One at a time, candidates from 13 crystals that contain ruthenium are calculated with PBEsol in the unnamed code until one shows a density of states near the Fermi level of 0.513 states/eV per atom, within 0.040 states/eV per atom. The mean atomic mass of each candidate is already known and is listed below.

| candidate | structure | mean atomic mass (u) |
|---|---|---|
| LaRuSi3 | I4mm | 64.8 |
| Mn3PtRu2Sb3 | P3m1 | 103.0 |
| TaRu2Sn | Heusler | 125.4 |
| RuMo2 | CdI2 type | 97.7 |
| Ni6PtRu | Pmm2 | 81.0 |
| BaCaRuBO6 | F-43m | 38.5 |
| Al3PtRu2 | Cmmm | 79.7 |
| NiAgRu2 | I4/mmm | 92.2 |
| PtRu3 | Pmmm | 124.6 |
| IrRu | P4/mmm | 146.6 |
| Ni2PdRuSi2Ge2 | Pm | 65.8 |
| Al5RuW2 | P4/mmm | 75.5 |
| IrRu5 | P-6m2 | 116.3 |

Earlier results for crystals that contain ruthenium show that those with a higher mean atomic mass mostly have a higher density of states near the Fermi level. This relation guides the choice among the candidates.

The search starts with PtRu3, which gives 1.017 states/eV per atom. Too high a result calls for a lower mean atomic mass. The choice falls on NiAgRu2, whose mean atomic mass is 92.2 u, and it gives 1.250 states/eV per atom. Contrary to the rule of thumb, the result for NiAgRu2 moved away from the target. The mean atomic mass does not settle the matter, so further candidates follow. Since the value is too high, BaCaRuBO6 is chosen next for its lower mean atomic mass of 38.5 u. It yields 0.524 states/eV per atom. This crystal meets the target, and the search ends after three runs.